Which of 13 crystals of four elements has a band gap of 4.232 eV, within 0.200 eV? To find out, I calculated the band gap for one candidate at a time. I used PBE in VASP. The table below lists the formation energy of each candidate. These values come from earlier calculations.

```
candidate,structure,formation energy (eV/atom)
LaSc3B4O12,R32,-3.064
Sr2PtSO6,I4/m,-1.524
Na3LiBrCl3,R3m,-1.733
HfTiCN,C2/m,-1.368
BeCd2HgS4,Pm,-0.553
YSc2In2N5,Cmcm,-0.920
GaInSbAs,Pmm2,-0.177
ZnSnBi2O6,Cm,-1.306
Ba2SrHf3O9,Cmmm,-3.397
HfNb2CN2,I4/mmm,-1.053
ZnCoTeO,R3m,-0.512
B6Sb3AsP2,P31m,0.182
BaSrZr2S6,P-6m2,-1.704
```

Among crystals of four elements, a higher formation energy mostly goes with a smaller band gap. This is known from earlier results. It helps us choose the next candidate.

1. The first candidate is Sr2PtSO6. Its band gap comes out as 1.371 eV.
2. This is too low. The next choice is LaSc3B4O12, which has a lower formation energy of -3.064 eV/atom. Its result is 4.190 eV.

The search ends with LaSc3B4O12. Its value of 4.190 eV meets the target.